Calculations with MACE-MPA-0+D3(BJ) in MACE 0.3.16 serve to find the strain along [100] under uniaxial stress that brings the density of La2ScAlO6 (I4/m) to 6.213 g/cm³, to within 0.005 g/cm³. Calculations are available only at -1, 0, +1 and +2 %, so the answer must be chosen from these settings.

A first calculation at 0 % yields 6.184 g/cm³.

The value so far is too low. Since stretching a crystal usually lowers its density, the next run uses -1 %, which gives 6.214 g/cm³.

This meets the target: at -1 %, the value is 6.214 g/cm³, found after two runs.

By interpolation, a value of precisely 6.213 g/cm³ is expected near -0.97 %.